Among 12 crystals that contain caesium, is there one whose effective electron mass comes to 0.275 mₑ, within 0.009 mₑ? The effective electron mass of each candidate is worked out in turn, using PBEsol in PySCF. Each structure had first been relaxed with r2SCAN, a separate method from that used for the calculations themselves.

The minimum direct gap of every candidate is known from earlier calculations and is listed here.

```
candidate                   minimum direct gap (eV)
CsGeCl3 (cubic perovskite)                      0.7
CsGeBr3 (cubic perovskite)                      0.4
CsAu3Te2 (P-3m1)                                2.3
CsZnP (P-6m2)                                   0.7
CsAuBr3 (I4/mmm)                                0.6
CsGeI2Br (P4/mmm)                               0.4
CsCaIBr2 (P4/mmm)                               4.2
CsPbBrCl2 (P4/mmm)                              1.5
CsPbI2Br (P4/mmm)                               1.2
CsGeI3 (cubic perovskite)                       0.4
Cs2SnCl6 (Fm-3m)                                2.6
CsZnSb (P-6m2)                                  0.4
```

Previous results for crystals that contain caesium suggest a useful rule: where the minimum direct gap is larger, the effective electron mass is mostly larger too. The search makes use of this.

First up is CsGeI3: its effective electron mass comes out at 0.078 mₑ. That is too low, so the next candidate should have a larger minimum direct gap: CsAu3Te2, with 2.3 eV. It gives 0.279 mₑ. That settles it: this is the crystal that meets the target of 0.275 mₑ.